Finding the biaxial strain in the (010) plane that gives AlIn3AsP3 (Cm) a chosen volume per atom

At which biaxial strain in the (010) plane does the volume per atom of AlIn3AsP3 (Cm) come to 24.495 Å³? The tolerance is 0.060 Å³. To answer this, I ran r2SCAN calculations in the unnamed code. The set of possible settings is -1.2, 0, +1.2 and +2.4 %, and no others can be run.

At 0 %, the first run gives 24.915 Å³. So far the result is too high. Since stretching a crystal usually gives it more volume, the next setting should be -1.2 %. The run with -1.2 % gives 24.526 Å³. This result is within the tolerance of the target. The search ends here.